The task is to find a crystal with an effective hole mass of 1.535 mₑ, within 0.050 mₑ, among 10 crystals that contain titanium. The effective hole mass of each candidate is computed separately with mBJ in VASP. Before the calculations, each structure was relaxed using r2SCAN. The table lists the minimum direct gap of every candidate, taken from earlier calculations.

```
candidate	structure	minimum direct gap (eV)
Ca3HfTiO7	I4mm	3.2
Ba3Ti2SnO9	P4/mmm	2.9
CsLuTi2O6	Amm2	3.7
ZrTiSn2O6	P4mm	2.4
Sr3HfTi2O9	P-3m1	3.5
Ca3HfTi2O9	P-3m1	3.6
LaTiNO2	Pmma	1.6
ZrTiPb2O6	P4/mmm	2.4
HfTi2Pb3O9	P-3m1	3.0
HfTi2SiO8	Pmmm	2.5
```

In earlier results for crystals that contain titanium, crystals with a larger minimum direct gap mostly have a larger effective hole mass. This rule, which applies to crystals that contain titanium, directs the search.

1. The first run concerns CsLuTi2O6 and gives 1.868 mₑ.
2. The result exceeds the target. We therefore choose Sr3HfTi2O9, whose minimum direct gap is smaller (3.5 eV), and obtain 1.374 mₑ.
3. A linear estimate based on the last two runs points to a minimum direct gap of about 3.6 eV. Ca3HfTi2O9, at 3.6 eV, is the nearest remaining choice and gives 1.549 mₑ.

The condition is satisfied, and the search is complete after three runs.